We look for the strain along [010] under uniaxial stress at which the mean nearest-neighbour distance of Si9Ge (Cm) reaches 2.3476 Å within 0.0006 Å, and answer this with PET-MAD-S 1.6 calculations in UPET. Only the settings -2, -1, 0, +1 and +2 % are open to calculation.

The search begins at −1 %, where the result is 2.3544 Å.
So far the result is too high, and stretching a crystal usually moves its atoms apart. The search therefore continues with −2 % and obtains 2.3479 Å.
This lies within the tolerance of the target, so the search ends.